**Adjustment of share of Cd replaced by Zn toward a set Young's modulus for Cd5HgS6 (Pm)**

The aim was to find the share of Cd replaced by Zn at which the Young's modulus of Cd5HgS6 (Pm) reached 58 GPa, within 1 GPa. Calculations with MACE-MPA-0+D3(BJ) in MACE were used. Runs were possible only at 20, 60, 80 and 100 %.

A first calculation at 20 % returned 42 GPa. The search opened at an extreme setting. The value there was under the target, so the next run moved inward to 80 %, which yielded 62 GPa. The last two results, joined by a straight line, pointed to about 68 %. The nearest setting was 60 %, which gave 58 GPa. The result fell inside the tolerance, so no further runs were made. The search took three runs.